## Finding the biaxial strain in its plane that gives As2Te3 (single layer) the wanted band gap

The goal is a band gap of 0.374 eV for As2Te3 (single layer), with a tolerance of 0.010 eV, and the setting we vary is the biaxial strain in its plane. Each run is an r2SCAN calculation in VASP. Runs exist for 0, +1.2, +2.4 and +4.8 %. Those are the only settings we can pick from.

So first we try +2.4 %. That gives 0.513 eV. We're above the target, and from one run we can't see which way to go. The next run, at +1.2 %, gives 0.578 eV. Using a straight line through the two latest runs, we'd expect the target at about +5.0 %. We run the nearest setting, +4.8 %, and get 0.379 eV. So the result falls within the tolerance, and the search is finished after three runs.